# Locating the strain along [11-20] under uniaxial stress that yields the required mean nearest-neighbour distance in AlGaPN (P3m1)

This entry records a search for the strain along [11-20] under uniaxial stress that brings the mean nearest-neighbour distance of AlGaPN (P3m1) to 2.024 Å, with a tolerance of 0.001 Å. Each run uses PBEsol in VASP 6.6.1. The settings open to calculation are limited to -3, -2, -1 and 0 %.

At -2 %, the first calculation gives 2.027 Å.

At this stage the result is too high. It is known that stretching a crystal usually moves its atoms apart, so the search moved to -3 %, which gave 2.023 Å.

As this is within the tolerance around the target, the search ends.